The aim here is to find the strain along [0001] under uniaxial stress that gives ZnIn2SnO6 (R3) a uniaxial stress of -3.241 GPa, within 0.400 GPa. All runs use r2SCAN+rVV10, in the unnamed plane-wave code. Runs are available only at -2.4, -1.2, +1.2 and +2.4 %.

The first run, at -1.2 %, gives -2.061 GPa. The result so far is too high. Since more stretching needs more tensile stress, the next setting is -2.4 %. It gives -4.117 GPa. No setting meets the target of -3.241 GPa. It lies between the results for -2.4 % and -1.2 %, which are neighbours. Both miss the tolerance. The nearest result is -4.117 GPa, from -2.4 %. Linear interpolation puts the target at about -1.9 %.